# Pressure as a control on the mean nearest-neighbour distance of Sc2V2CuPt (P4/mmm)

At which pressure does the mean nearest-neighbour distance of Sc2V2CuPt (P4/mmm) come to 2.65 Å, within 0.01 Å? Calculations with PBEsol in VASP 6.6.1 are used to answer this. Only the settings 0, 4, 8 and 12 GPa were available for the runs.

The search begins at 0 GPa, with a result of 2.71 Å. With the value too high, the choice of the next setting follows from the fact that pressure usually brings the atoms closer together. It is 8 GPa, with a result of 2.67 Å. From a linear estimate through the last two runs, the target lies near 12.0 GPa, so the next run is at 12 GPa, the closest setting available. It gives 2.65 Å. This is within the tolerance, and the search ends after three runs.